## Finding the biaxial strain in the (10-10) plane at which ZnHgSe2 (P3m1) reaches a target strain normal to the plane

The goal is a strain normal to the plane of 0.880 % for ZnHgSe2 (P3m1), within 0.200 %, by adjusting the biaxial strain in the (10-10) plane. The runs below were done with r2SCAN in VASP 6.6.1. The set of settings is fixed at -1.6, -0.8, +0.8 and +1.6 %, and runs outside that set are not possible.

Starting at +1.6 %, the calculation gives -1.589 %.
So far the result is too low, and because a crystal that is stretched in a plane usually gets thinner across it, the search moves to +0.8 %. That run gives -0.828 %.
Drawing a straight line through the last two points puts the target near -1.00 %. I used -0.8 %, the closest available setting, and got 0.880 %.
This result is close enough to 0.880 %, and the search ends after three runs.